At which share of Si replaced by As does the lattice parameter a of ZrTiSi4 (F222) reach 4.9515 Å, within 0.0030 Å? We answer this with PET-MAD-S 1.6 calculations in UPET 0.3.1. The available runs cover 0, 4.17, 6.25 and 25 %, and no other settings.

At 25 %, the first calculation gives 5.0026 Å. Our first run sat at the end of the range of settings, and its value came out too high. Only settings on one side remain, so we try 6.25 % next, which gives 4.9628 Å. The linear estimate from the last two runs is about 0.9 %. Of the available settings, 0 % is nearest. It gives 4.9517 Å. This lies within the tolerance of the target, so no further runs are needed.